PBE+D3(BJ) calculations in GPAW are used to find the biaxial strain in the (0001) plane that gives GaInTeSe (R3m) a mean nearest-neighbour distance of 2.640 Å. A result within 0.001 Å counts as a match. Calculations can be run at 0, +0.5, +1 and +1.5 % and at no other settings.

First run: 2.635 Å at 0 %. The last result was too low. The choice of the next setting follows from the fact that stretching a crystal usually moves its atoms apart. That setting is +0.5 %. It yields 2.640 Å. The target is met at +0.5 %, where the value is 2.640 Å.